The question to be answered is at which pressure the phonon-limited electron mobility at 300 K of BP (zinc blende) reaches 1339.4 cm²/(V s), within 10.0 cm²/(V s). It is answered by calculations with PBEsol in Quantum ESPRESSO. For the mobility, the bands were fitted to HSE06 in VASP, and the electron–phonon couplings come from a GGA in Quantum ESPRESSO. Calculations can be carried out at the following settings only: 0, 5, 10 and 20 GPa.

The first run, at 20 GPa, gives 1092.8 cm²/(V s). The first run is made at an extreme setting and yields a value that is too low. The remaining settings all lie on one side of it, so 5 GPa is chosen next. The result is 1339.5 cm²/(V s). The result agrees with the target within the tolerance, so the search is stopped after two runs.